Target: an effective electron mass of 0.04 mₑ within 0.01 mₑ, among 12 crystals that contain indium. Each candidate is calculated in turn with r2SCAN in the unnamed code. Earlier calculations provide the band gap of every candidate, listed below.

```
candidate    structure  band gap (eV)
AlGa3In2N6        P31m           1.66
YSc4InN6            Pm           0.94
In6SbAsP4           Cm           0.45
Al2In2SbAs3         Pm           0.84
Y7ScIn4N12      I4/mmm           0.52
GaIn5SbP5         Pmm2           0.46
AlGaIn2Sb4       P-4m2           0.45
MgIn2O4         spinel           2.60
GaIn2AsP2           Cc           0.97
GaInAsP          P-4m2           0.86
AlIn5As2P4          Cm           1.09
Sc4InN5           Immm           1.00
```

In earlier results for crystals that contain indium, the effective electron mass is mostly larger where the band gap is larger. Candidates are chosen accordingly. The search starts with Al2In2SbAs3, whose effective electron mass comes out as 0.07 mₑ. The result is too high, so GaIn5SbP5 follows, with a smaller band gap of 0.46 eV. It yields 0.06 mₑ. This is too high, so a crystal with a smaller band gap comes next: In6SbAsP4, with 0.45 eV. It gives 0.04 mₑ. The value falls inside the tolerance, so the search stops with this crystal.